This section searches 9 films with (11-20) faces for a crystal with an electron affinity of 3.04 eV, to within 0.05 eV. Each candidate in turn is calculated in GPAW 26.7.0 with PBEsol. Earlier calculations give the band gap of each candidate, as listed in the following table.

\begin{tabular}{lrrr}
\hline
candidate & crystal structure & film & band gap (eV) \\
\hline
ZrHgS3(11-20) & R-3c & 9.9 Å & 1.0 \\
Zn2PI(11-20) & P3m1 & 4.0 Å & 2.8 \\
GaCuTeS(11-20) & R3m & 7.9 Å & 0.7 \\
Si3Ge2Sn(11-20) & P3m1 & 8.0 Å, H-capped & 1.1 \\
AgInTe2(11-20) & R3m & 8.8 Å & 0.2 \\
InAs(11-20) & wurtzite & 12.9 Å & 0.7 \\
Ge3Sn(11-20) & R3m & 6.3 Å, H-capped & 1.0 \\
ZnSiP2(11-20) & R3m & 7.6 Å & 0.5 \\
Sn2PbTe2Se(11-20) & P3m1 & 4.4 Å & 1.0 \\
\hline
\end{tabular}

Within films with (11-20) faces, earlier results show the electron affinity mostly falling as the band gap rises, so that a larger band gap points to a smaller electron affinity. This guides the selection. A first calculation, for ZnSiP2(11-20), yields an electron affinity of 4.82 eV. Since the value exceeds the target, the search moves to Zn2PI(11-20), whose band gap of 2.8 eV is larger. Its result is 3.05 eV. This crystal is the one sought, and the search ends after two runs.